Tuning the density of states near the Fermi level of BaMnSb2 (I4/mmm) through the biaxial strain in the (001) plane

The aim of this part of the work was to locate the biaxial strain in the (001) plane for which the density of states near the Fermi level of BaMnSb2 (I4/mmm) equals 0.81 states/eV per atom within a tolerance of 0.01 states/eV per atom. The calculations were carried out with PBE in Quantum ESPRESSO. Since runs are possible only at -2.4, -1.2, 0, +1.2 and +2.4 %, the answer is restricted to these values.

We began at 0 %, where the calculation yields 0.76 states/eV per atom. As this falls short of the target and the direction of the dependence was not yet known, we made a second run at -2.4 % and obtained 0.81 states/eV per atom. The result is thus within the tolerance, and the search concluded after two runs in total.